### Finding the share of Ca replaced by Pb at which CaF2 (fluorite) reaches a chosen lattice parameter a

At what share of Ca replaced by Pb does the lattice parameter a of CaF2 (fluorite) come to 5.887 Å, within 0.020 Å? Calculations with optPBE-vdW in VASP will settle this. We should keep in mind that runs can only be made at the following settings: 0, 25, 50, 75 and 100 %.

The first run, at 25 %, gives 5.640 Å. The result lies below the target, and one run alone does not tell us the direction. At 0 % we get 5.510 Å. A linear estimate from the last two runs puts the target at roughly 73 %. The nearest setting is 75 %, which gives 5.878 Å. This is within the tolerance, and the search is complete after three runs.

The following table gathers the runs from the preceding steps, kept in their original order.

```
share replaced (%),a (Å)
25,5.640
0,5.510
75,5.878
```